Searching over pressure for a target linear thermal expansion coefficient at 300 K in Lu (hcp)

The aim here is to find the pressure that gives Lu (hcp) a linear thermal expansion coefficient at 300 K of 8.3 ×10⁻⁶/K, within 0.1 ×10⁻⁶/K. I ran the calculations with PBEsol in VASP. The available settings are 0, 0.5, 1 and 1.5 GPa. No runs are possible between or beyond these values.

At 0 GPa, the first run gave 8.7 ×10⁻⁶/K.

My first run used a setting at one end of the available range, and its value was already too high. That left only the settings on one side, so I ran 1 GPa next, which gave 8.0 ×10⁻⁶/K.

Following a straight line through the last two runs leads to about 0.57 GPa. The nearest available setting, 0.5 GPa, gave 8.3 ×10⁻⁶/K.

Since this lies within the tolerance, no further runs were needed. The search took three runs in total.